The aim of this search is to find the pressure at which the band gap of H15C14SO (P-1) reaches 0.336 eV, within 0.010 eV. Each run is an LDA calculation in CP2K. Before these calculations, the structures had been relaxed with a different method, r2SCAN+D3(BJ). Runs are available only at the following settings: 0, 1, 2 and 4 GPa.

A first run is made at 2 GPa. It gives 0.439 eV. The value is too high. Since one run alone does not tell which direction lowers it, a second run follows at 1 GPa, giving 0.517 eV. From the last two runs, a linear estimate puts the target at about 3.3 GPa. The run is made at 4 GPa, the nearest available setting, and gives 0.342 eV. This value matches 0.336 eV within the tolerance, which ends the search.